Which of 12 crystals of space group P3m1 has an elastic constant C44 of 24 GPa, within 1 GPa? Candidates are calculated one after another with LDA, run in CP2K. Known formation energy of the candidates, from previous calculations:

```
candidate   formation energy (eV/atom)
Al2GaBiAs2                     −0.2165
SiGePbC                         0.6153
Si3Sn2C                         0.4031
AsTeI                          −0.3303
NaInI4                         −0.9479
ZnHgS2                         −0.5692
Ga2InP3                        −0.3249
In3SbP2                        −0.1334
Ge7C                            0.3564
GaAlP2                         −0.5236
GaInSbAs                       −0.1755
InBAsP                          0.1457
```

Earlier results for crystals of space group P3m1 show that those with a higher formation energy mostly have a higher elastic constant C44. This was used to guide the choice.

For AsTeI, taken first, the elastic constant C44 is 14 GPa.

The result is too low, so a crystal with a higher formation energy is taken next: In3SbP2, with −0.1334 eV/atom. It gives 24 GPa.

This crystal meets the target. The search was completed in two runs.